**Screening crystals of four elements by maximum zone-centre phonon frequency without LO shift**

Which of 15 crystals of four elements has a maximum zone-centre phonon frequency without LO shift of 735.60 cm⁻¹, within 30.00 cm⁻¹? The maximum zone-centre phonon frequency without LO shift is calculated for one candidate at a time, with PBE in VASP. We start from earlier calculations. They give the following mean nearest-neighbour distance for the candidates.

```
candidate    structure  mean nearest-neighbour distance (Å)
CaAl2InAs         P3m1                                2.774
Zn5TeSeS3          R3m                                2.401
Al3In2SbAs4         Cm                                2.543
HfAl2CdO6        P-3m1                                1.922
HfTiPb2O6        Fm-3m                                2.163
InCuAuSn          P3m1                                2.710
MgZnAl4O8        F-43m                                1.939
Na2TaNbO6         P4mm                                2.068
Y2GaInN4         I-4m2                                2.193
AlCoAgRu         F-43m                                2.637
MgZnSeS           Pmm2                                2.436
CaHClO          P6_3mc                                1.759
CaLiInF6         P-31c                                2.105
YScAl2O6           R32                                1.949
La2MgTiO6          R-3                                2.067
```

Earlier results for crystals of four elements show a trend. Those with a larger mean nearest-neighbour distance mostly have a lower maximum zone-centre phonon frequency without LO shift. This guides the choice.

1. The first candidate is CaHClO. Its maximum zone-centre phonon frequency without LO shift comes out at 3657.12 cm⁻¹.
2. Above target, so the search turns to a larger mean nearest-neighbour distance. InCuAuSn has 2.710 Å and gives 191.65 cm⁻¹.
3. Next comes a linear estimate: a mean nearest-neighbour distance of about 2.561 Å. That points to Al3In2SbAs4, whose mean nearest-neighbour distance is 2.543 Å. It gives 340.73 cm⁻¹.
4. The linear estimate is a mean nearest-neighbour distance of about 2.101 Å. Nearest among the rest is CaLiInF6, with 2.105 Å. Its result is 502.48 cm⁻¹.
5. Too low. We move to a smaller mean nearest-neighbour distance and pick La2MgTiO6 (2.067 Å). The result is 691.22 cm⁻¹.
6. Below target, so the search turns to a smaller mean nearest-neighbour distance. YScAl2O6 has 1.949 Å and gives 741.08 cm⁻¹.

Close enough. This is the crystal with a result near 735.60 cm⁻¹, and no more candidates are needed.